**Finding the biaxial strain in the (0001) plane that gives SiO2 (P6_222) the volume per atom we want**

At which biaxial strain in the (0001) plane does SiO2 (P6_222) reach a volume per atom of 13.886 Å³, within 0.020 Å³? We answer that by running PBE calculations in Quantum ESPRESSO. We can only run it at -1.2, 0, +1.2 and +2.4 %, so those are the settings to pick from.

Our first run is at 0 %, and it comes out at 14.025 Å³. We know that stretching a crystal usually gives it more volume. With the current value too high, the sensible next step is -1.2 %, and that gives 13.883 Å³. This result meets the target within the tolerance, and with two runs made, we're finished. Interpolated between the runs, the setting for exactly 13.886 Å³ would be around -1.17 %.